### Searching crystals that contain aluminium for a target volume per atom

Among 13 crystals that contain aluminium, we seek one with a volume per atom of 7.4 Å³, allowing a deviation of 0.6 Å³. Each candidate is calculated separately with SevenNet-0, using SevenNet 0.13.0.

The known mean atomic masses of the candidates are given in the table that follows.

```json
[
  {"candidate": "Al4Ga4P7N (Cm)", "mean atomic mass (u)": 39},
  {"candidate": "NbAlO4 (P-42_1m)", "mean atomic mass (u)": 31},
  {"candidate": "AlCuF4 (R-3m)", "mean atomic mass (u)": 28},
  {"candidate": "AlB4N5 (R3m)", "mean atomic mass (u)": 14},
  {"candidate": "AlIn3Au2Sb6 (C222)", "mean atomic mass (u)": 125},
  {"candidate": "AlSbO4 (P3_121)", "mean atomic mass (u)": 35},
  {"candidate": "ScAlN2 (R-3m)", "mean atomic mass (u)": 25},
  {"candidate": "ScTiAl2O6 (R3)", "mean atomic mass (u)": 24},
  {"candidate": "AlGaB2N4 (Cm)", "mean atomic mass (u)": 22},
  {"candidate": "Al8Co3Ni2Cu3 (Pmm2)", "mean atomic mass (u)": 44},
  {"candidate": "AlInGeSnO6 (R3)", "mean atomic mass (u)": 43},
  {"candidate": "Al2B3N5 (R3m)", "mean atomic mass (u)": 16},
  {"candidate": "AlIn2SbP2 (I4mm)", "mean atomic mass (u)": 73}
]
```

The choice of candidates followed a trend seen in earlier results for crystals that contain aluminium, where a higher mean atomic mass mostly comes with a larger volume per atom.

For Al8Co3Ni2Cu3, the first crystal tried, the result is 12.4 Å³.

The result is too high. A crystal with a lower mean atomic mass is chosen next, namely ScTiAl2O6, with 24 u, and the calculation gives 10.0 Å³.

Being above the target, this calls for a lower mean atomic mass. The next candidate is therefore AlB4N5, whose mean atomic mass of 14 u leads to 6.8 Å³.

With this the search ended, since this crystal meets the target of 7.4 Å³, after three runs in total.